**Identifying a crystal with a specified surface energy among films with (001) faces that contain silver**

We sought the crystal among 10 films with (001) faces that contain silver whose surface energy is 1.02 J/m², within 0.09 J/m². The surface energy was calculated for one candidate at a time with PET-MAD-S 1.6 in UPET.

The table below lists the mean nearest-neighbour distance of each candidate, taken from earlier calculations.

| candidate | crystal structure | film | mean nearest-neighbour distance (Å) |
|---|---|---|---|
| LiAg(001) | I4_1/amd | 6.0 Å | 2.7396 |
| TaAg(001) | P4/nmm | 12.1 Å | 2.8037 |
| AgPbAsS3(001) | P2_1/c | 3.6 Å | 2.4074 |
| AgCl(001) | rock salt | 11.2 Å | 2.7127 |
| Ag(001) | fcc | 12.2 Å | 2.8832 |
| CuAgSn(001) | I4/mmm | 6.3 Å | 2.6821 |
| Zr2Ag(001) | I4/mmm | 6.1 Å | 2.9434 |
| Ag2Pd(001) | Immm | 4.3 Å | 2.7705 |
| AlAg8(001) | I4/mmm | 6.1 Å | 2.8179 |
| LiAgF4(001) | P2_1/c | 12.1 Å | 1.8955 |

Among films with (001) faces that contain silver, a larger mean nearest-neighbour distance mostly goes with a higher surface energy, according to earlier results. We use this to guide the search.

We started with AgPbAsS3(001), which gave 0.20 J/m². To raise the result, the next candidate needed a larger mean nearest-neighbour distance. AgCl(001), with 2.7127 Å, gave 0.21 J/m². The value was too low. The next candidate, Ag(001), has a larger mean nearest-neighbour distance of 2.8832 Å, and it gave 1.04 J/m². It is therefore the crystal that was looked for. The search required three runs.